**Biaxial strain in the (001) plane needed for a chosen maximum zone-centre phonon frequency without LO shift in Y2BiO2 (I4/mmm)**

At what biaxial strain in the (001) plane does the maximum zone-centre phonon frequency without LO shift of Y2BiO2 (I4/mmm) reach 549 cm⁻¹, within 2 cm⁻¹? Calculations with LDA in CP2K were used to find out. Bear in mind that we can only look at -0.75, 0, +0.75 and +1.5 %, since those are the settings for which runs can be done here.

The search begins at 0 %, which gives 559 cm⁻¹. The result lies above the target. To learn which way to move, a second run was made at +0.75 %, and it gives 550 cm⁻¹. The search is finished: the result lies within the tolerance, reached in two runs.